This search addresses the strain along [001] under uniaxial stress at which MgScNO (P4/mmm) attains a density of 3.918 g/cm³ (tolerance 0.005 g/cm³), using SIESTA 5.4.2 at the WC level. No settings other than -2.4, -1.2, 0, +1.2 and +2.4 % were available for the calculations.

At 0 %, a value of 3.891 g/cm³ is obtained. -2.4 % was tried next, because the value so far was too low and stretching a crystal usually lowers its density. It gave 3.943 g/cm³.

The target is estimated at roughly -1.2 % by a straight line through the last two points. The calculation is performed at the nearest available setting, -1.2 %, giving 3.918 g/cm³. The tolerance is therefore satisfied, and the search was completed after three runs.